The question here is which pressure gives SiSn (P6_3mc) a volume per atom of 25.52 Å³, within 0.10 Å³. We calculate the volume per atom with PBEsol, using Quantum ESPRESSO. We can only run the calculations at 0, 2, 4, 6 and 8 GPa.

At 0 GPa, our first run yields 26.93 Å³. The current value is too high, and pressure lowers the volume per atom. The next setting is therefore 4 GPa. It returns 25.45 Å³. This lies within the tolerance of the target, so the search ends after two runs.